Task: find the pressure at which TaAsTe4 (Cmmm) has a volume per atom of 31.489 Å³ (tolerance 0.060 Å³). Method: PBE, in CP2K. Given: calculations can be carried out at 0, 0.5, 1 and 2 GPa and at no intermediate or further setting.

The first run is at 1 GPa and gives 31.163 Å³. It is known that pressure lowers the volume per atom. With the value too low, the search moves to 0 GPa, which gives 31.811 Å³. The last two runs, joined by a straight line, put the target near 0.50 GPa. Run at 0.5 GPa, the closest available: 31.476 Å³. This is close enough to the target, and the search ends here after three runs.

Summary of runs in the sequence carried out:

```json
[
  {"pressure (GPa)": 1, "volume per atom (Å³)": 31.163},
  {"pressure (GPa)": 0, "volume per atom (Å³)": 31.811},
  {"pressure (GPa)": 0.5, "volume per atom (Å³)": 31.476}
]
```